For CaSe (rock salt), the biaxial strain in the plane normal to [001] was sought at which the band gap equals 1.75 eV to within 0.01 eV, using the unnamed plane-wave code with PBEsol. The runs are restricted to the settings -3, -2.5, -2, -1.5, -1, -0.5, 0, +0.5, +2, +2.5 and +3 %.

The first run, at 0 %, gave 1.88 eV. A value above the target was obtained, and one run alone gives no direction, so +3 % was tried next, with the result 1.98 eV. A straight line through the last two runs reaches the target at about -3.90 %. The nearest available setting, -3 %, gave 1.72 eV. Joining the last two results by a straight line puts the target at roughly -2.31 %. At -2.5 %, the nearest available setting, the result was 1.75 eV. The target of 1.75 eV is thereby met within the tolerance, and the search was stopped.

The runs are summarised below in chronological order.

\begin{tabular}{lr}
\hline
strain (\%) & band gap (eV) \\
\hline
0 & 1.88 \\
3 & 1.98 \\
-3 & 1.72 \\
-2.5 & 1.75 \\
\hline
\end{tabular}